Which of 8 crystals that contain tin reaches a maximum zone-centre phonon frequency without LO shift of 732.85 cm⁻¹, to within 10.00 cm⁻¹? Candidates are calculated in turn with MACE-MPA-0 in MACE 0.3.16. For each candidate, the bulk modulus is known from earlier calculations and appears in the following table.

| candidate | structure | bulk modulus (GPa) |
|---|---|---|
| SiGe2SnO8 | Immm | 211.15 |
| Ge3Sn2C | P3m1 | 61.83 |
| Ba3ZrHfSnO9 | Amm2 | 145.21 |
| CdSnO3 | Pca2_1 | 140.75 |
| Mg2SiSnP4 | C2 | 77.11 |
| CrCoSn2 | P2/m | 99.05 |
| SrZr2SnO6 | Pmm2 | 119.15 |
| Ba3Ti2SnO9 | Cm | 108.24 |

Earlier results for crystals that contain tin show that those with a higher bulk modulus mostly have a higher maximum zone-centre phonon frequency without LO shift, and this guides the choice of candidates. Calculation starts with CdSnO3, whose maximum zone-centre phonon frequency without LO shift comes out at 624.39 cm⁻¹. With the result below the target, the search moves to a higher bulk modulus and takes Ba3ZrHfSnO9 (145.21 GPa), which gives 710.06 cm⁻¹. The value is too low, which points to a higher bulk modulus. The next candidate, SiGe2SnO8 at 211.15 GPa, gives 823.05 cm⁻¹. The results so far, read with the rule that directed the search, narrow the bulk modulus of the wanted crystal to the range from 145.21 GPa to 211.15 GPa. No candidate not yet computed falls within it, so the search ends here after three runs. The best approach to the target of 732.85 cm⁻¹ was 710.06 cm⁻¹, obtained for Ba3ZrHfSnO9.